Tuning the density of HfC (rock salt) by adjusting the share of Hf replaced by Zr

For HfC (rock salt), the aim is a density of 11.982 g/cm³ within 0.300 g/cm³. The share of Hf replaced by Zr is varied, and each setting is calculated with SevenNet-l3i5 in SevenNet. Only the settings 0, 25, 50, 75 and 100 % were available for the runs.

Starting at 50 %, we obtain 9.471 g/cm³. That result is too low. To see which direction raises it, a second run is made at 75 %, giving 7.971 g/cm³. Based on a linear estimate through the last two runs, the target should lie at about 8 %. At 0 %, the nearest available setting, the result is 12.581 g/cm³. The target lies between the results at 0 % and 50 %, so the next run is at 25 %, between them. It gives 11.009 g/cm³. The search ends without a setting inside the tolerance. The target of 11.982 g/cm³ falls between the results for 0 % and 25 %, which are adjacent among the available settings, yet both miss it. 0 % comes closest, with 12.581 g/cm³. Interpolating linearly between the two gives an estimate of about 10 %.